This search runs through 8 crystals that contain chlorine, one PBEsol+D3 calculation in SIESTA at a time, until a Young's modulus of 40.40 GPa, within 1.00 GPa, turns up.

The table below shows the volume per atom of every candidate, taken from earlier calculations.

```
candidate	structure	volume per atom (Å³)
AgBiPCl	R3m	22.4
NaClO3	P2_1/m	13.1
Ca2AsCl	R-3m	25.0
MgCl2	CdI2 type	21.7
Rb4HCl3	P4/mmm	33.7
CsKAgSbCl6	F-43m	28.3
Rb4ClF3	Pm-3m	26.0
Rb3BrCl2	P-3m1	36.8
```

In earlier results for crystals that contain chlorine, candidates whose volume per atom is larger mostly have a Young's modulus that is lower. This guides which one the search tries.

First up is Rb4HCl3, yielding 20.68 GPa.

That is too low, so we pick a crystal with a smaller volume per atom: AgBiPCl, with 22.4 Å³. It gives 47.08 GPa.

The last two results, joined by a straight line, suggest a volume per atom of about 25.3 Å³. Among those left, Ca2AsCl (25.0 Å³) fits best. Its result is 60.39 GPa.

Here the rule of thumb fails: Ca2AsCl lands further from the target, and the volume per atom proves only a rough guide. The search continues. To bring the value down, we try CsKAgSbCl6, with a volume per atom of 28.3 Å³, which is larger. It returns 39.83 GPa.

That matches the target of 40.40 GPa, and the search ends after four runs.